Of 12 crystals that contain chlorine, we looked for one with a volume per atom of 18.79 Å³ to within 0.90 Å³, calculating the volume per atom with PBE in VASP for one candidate at a time.

The mean atomic mass was already known for each candidate and is listed below.

```
candidate         structure  mean atomic mass (u)
BiCl6                   R-3                 60.24
Zr4Cl                P6/mmm                 80.07
RuSiCl               P4/nmm                 54.87
MgAuCl3    cubic perovskite                 65.53
SrCl            zinc blende                 61.54
SeBr2Cl6              Fm-3m                 50.16
SrInCl3                R-3c                 61.76
Al2Cl2F                Immm                 28.77
WH3Cl4                 I4/m                 41.08
Ge3Cl2               P6/mmm                 57.76
WCl4F2                  P-1                 51.95
Cs2Cl3                P-3m1                 74.43
```

For crystals that contain chlorine, a higher mean atomic mass had mostly come with a larger volume per atom in earlier results, so the search followed that trend.

The search began with SrInCl3, at 35.81 Å³. The value exceeded the target, so we moved to a lower mean atomic mass and took Al2Cl2F (28.77 u), which gave 18.52 Å³. It met the target of 18.79 Å³, so no further crystals were examined.